# Search among crystals that contain hafnium for a target Debye temperature

A Debye temperature of 488 K, within 20 K, is the target of this search among 10 crystals that contain hafnium. For each candidate, the Debye temperature is obtained from a separate PET-OMAD-S calculation in UPET. The following table lists the mean nearest-neighbour distance of every candidate, as known from earlier calculations.

```
candidate             mean nearest-neighbour distance (Å)
HfSi3GeSnN8 (Pm)                                   1.7939
Sr3Hf3Al16 (C2/m)                                  2.7301
ZrHf3Ni4Sn4 (P-43m)                                2.6168
ZrHf3Si8 (Cm)                                      2.5556
SrHf5 (P2/m)                                       3.0646
ZrHfV2Re2 (Pmma)                                   2.7291
Hf3Nb2Al3 (P6_3/mcm)                               2.7638
HfTeS (F-43m)                                      2.6438
ZrHfMo4N6 (P312)                                   2.1839
Mg4HfN4 (P-43m)                                    2.1075
```

Candidates are selected using a trend found in earlier results for crystals that contain hafnium: those with a larger mean nearest-neighbour distance mostly have a lower Debye temperature.

For ZrHf3Ni4Sn4, the first candidate, the calculated Debye temperature is 332 K.

This result is below the target, so a crystal with a smaller mean nearest-neighbour distance is taken next: ZrHfMo4N6, whose mean nearest-neighbour distance is 2.1839 Å. It gives 648 K.

The last result exceeds the target. A candidate with a larger mean nearest-neighbour distance is therefore calculated: ZrHf3Si8 (2.5556 Å), which yields 461 K.

The search was ended at this stage. According to the guiding rule and the values computed so far, a mean nearest-neighbour distance between 2.1839 Å and 2.5556 Å would be required. None of the untried candidates has a mean nearest-neighbour distance in that range. The closest value, 461 K, was obtained for ZrHf3Si8.